**Searching crystals that contain selenium for a target minimum direct gap**

Which of 11 crystals that contain selenium has a minimum direct gap of 3.960 eV, within 0.080 eV? The minimum direct gap is calculated for one candidate at a time with HSE06 in VASP. Each crystal structure had been relaxed with r2SCAN beforehand.

The mean atomic mass of each candidate is already known and listed below.

\begin{tabular}{lrr}
\hline
candidate & structure & mean atomic mass (u) \\
\hline
LuAgSe2 & P2\_12\_12\_1 & 110 \\
Pb8Te4SeS3 & R-3m & 146 \\
Zn4TeSeS2 & Cm & 67 \\
In3CuSb2Se2 & P-4m2 & 101 \\
Zn2TeSe & P3m1 & 84 \\
Zn2HgSe2S & Imm2 & 87 \\
ZnCd5Te4Se2 & P3m1 & 108 \\
ZnSe & P4\_2/mnm & 72 \\
ZnSe & zinc blende & 72 \\
Mg2SeS & I-42d & 40 \\
LiIn5Se8 & F-43m & 87 \\
\hline
\end{tabular}

Earlier results for crystals that contain selenium show that those with a higher mean atomic mass mostly have a smaller minimum direct gap. This guides the choice among the candidates. We begin with Zn2HgSe2S. Its minimum direct gap comes out as 1.415 eV. The last value is too low. A lower mean atomic mass points to Mg2SeS, at 40 u, which gives 3.987 eV. This crystal is therefore the one sought, and the search ends after two runs.